For TiAu4 (I4/m), the aim was to find the strain along [100] under uniaxial stress at which the uniaxial stress came to -0.468 GPa, to within 0.100 GPa. This was done by calculations with r2SCAN-L, using VASP. Only the settings -1.5, -0.75, +0.75 and +1.5 % were open to calculation.

A first run was made at +1.5 %. It gave 0.997 GPa. Because more stretching needs more tensile stress, and the value up to this point was too high, +0.75 % was taken as the next setting. It yielded 0.527 GPa. A straight line through the last two runs reached the target at about -0.84 %. The nearest available setting was -0.75 %, which gave -0.535 GPa. It fell within the tolerance, so the search stopped at this point.

The complete record of runs, in the order in which they were made, is given in the following table.

```
strain (%)  uniaxial stress (GPa)
1.5                         0.997
0.75                        0.527
-0.75                      -0.535
```